Target for HfTa2C3 (Immm): a volume per atom of 11.328 Å³, within 0.020 Å³. I change the biaxial strain in the (001) plane and calculate each setting with PBEsol in VASP 6.6.1. The settings open to me are 0, +0.75, +1.5 and +2.25 %, and nothing else.

Run 1 at +1.5 %: 11.562 Å³. Result is too high. From physics, stretching a crystal usually gives it more volume. Next I ran +0.75 %, and it gave 11.438 Å³.

Drawing a straight line through the last two points puts the target near +0.08 %. At 0 %, the nearest available, the result is 11.316 Å³. Close enough to 11.328 Å³. Search done.